Which of 9 crystals of space group P2_1/m that contain oxygen has a band gap on the k-point mesh of 1.91 eV, within 0.07 eV? The band gap on the k-point mesh was calculated for one candidate at a time with PBE+U in VASP 6.6.1. Zero stands for any gap under 0.1 eV.

The volume per atom of each candidate is known from earlier calculations and is listed in the table below.

```
candidate	volume per atom (Å³)
SrV3O8	13.68
Li2Ti2MnO7	10.91
CrMoO3F2	13.87
Cr3SnO7	11.48
VCoP2O8	12.00
FeSnP2O8	12.79
CrTlO2F2	16.60
Cr3Cu2O7	11.02
Ni2P3O10	11.72
```

Earlier results for crystals of space group P2_1/m that contain oxygen show that those with a larger volume per atom mostly have a larger band gap on the k-point mesh. This tendency guides the choice of the next candidate.

1. Starting with Li2Ti2MnO7, the result is 0.88 eV.
2. The value lies below the target. SrV3O8, whose volume per atom is larger at 13.68 Å³, is therefore calculated next and gives 1.92 eV.

The result falls within the tolerance, so this crystal is the one that was looked for, and the search ends after two runs.